We want to find the pressure at which Cs2CdS2O6 (R-3m) attains a lattice parameter c of 19.9769 Å, to within 0.0800 Å. This is done with a series of calculations using MACE-MPA-0+D3(BJ) in MACE 0.3.16. The calculations, however, can only be carried out at 0, 1.5, 3 and 6 GPa, and at no other settings.

A first calculation at 0 GPa returns 21.0154 Å. The result up to this point is too high. It is known that pressure usually shortens the lattice parameters, so the setting has to be shifted accordingly, and with 1.5 GPa the calculation gives 20.3620 Å.

The linear estimate based on the two most recent runs is about 2.4 GPa. Since 3 GPa is the nearest setting available, we calculate there and find 19.9554 Å. The result is close enough to the target value of 19.9769 Å to fall within the tolerance, and the search is complete after three runs.